### Shortest interatomic distance of ZnSiP2 (chalcopyrite) as a function of isotropic strain

Calculations with PBE in the unnamed code locate the isotropic strain that brings the shortest interatomic distance of ZnSiP2 (chalcopyrite) to 2.242 Å, within 0.003 Å. Results are available solely for -3, -2.25, -1.5, -0.75 and 0 %.

At 0 % the result is 2.272 Å. The value so far is too high. Since stretching the lattice lengthens the bonds, the next run uses −0.75 %, which gives 2.257 Å. By a straight line through the two latest runs, the target lies at about −1.50 %, so −1.5 % is next, giving 2.242 Å. This meets the target within the tolerance and concludes the search.